The aim is the pressure that brings the density of ZrTiPb2O6 (P4/mmm) to 8.277 g/cm³, within 0.010 g/cm³. Calculations with PBEsol in VASP answer this. Runs exist for 0, 1.5, 3 and 4.5 GPa and for no other setting.

At 1.5 GPa, the first run yields 8.244 g/cm³. The result is too low. It is known that pressure raises the density, which points to 3 GPa. The run at 3 GPa gives 8.311 g/cm³. The search ends without a match: 1.5 GPa and 3 GPa are adjacent settings whose results bracket 8.277 g/cm³, but both lie outside the tolerance. 1.5 GPa comes closest, at 8.244 g/cm³, and a straight line between the two results meets the target near 2.2 GPa.